### Tuning the lattice parameter a of SiSn (I-4m2) by changing the pressure

The task: find the pressure at which SiSn (I-4m2) has a lattice parameter a of 5.197 Å, give or take 0.006 Å. Calculations with PET-OMAD-S, run in UPET 0.3.1, will answer it. For this question, the allowed settings are 0, 2, 4 and 6 GPa. A run at any other setting is not possible.

Our first try is at 0 GPa, and it gives 5.311 Å. So far the value is too high. Since pressure usually shortens the lattice parameters, the next setting should lie on the side this points to, so we try 4 GPa. It gives 5.228 Å. Next, we draw a straight line through the last two points. It meets the target near 5.5 GPa, so we run at 6 GPa, the closest setting, and get 5.195 Å. We are now within the tolerance, which ends the search after three runs.